For Sc2Ni2Sn (P4/mbm), the strain along [001] under uniaxial stress is varied until the uniaxial stress comes to 1.07 GPa within 0.10 GPa. Method: PET-OMAD-S, program: UPET 0.3.1. No settings other than -1.5, -0.75, +0.75 and +1.5 % can be run.

Starting at +0.75 %, a value of 0.54 GPa is found. Because more stretching needs more tensile stress, and the value obtained so far is too low, the search was moved to +1.5 %. This run gave 1.06 GPa. The result lies within the tolerance of the target, so the search was ended after two runs.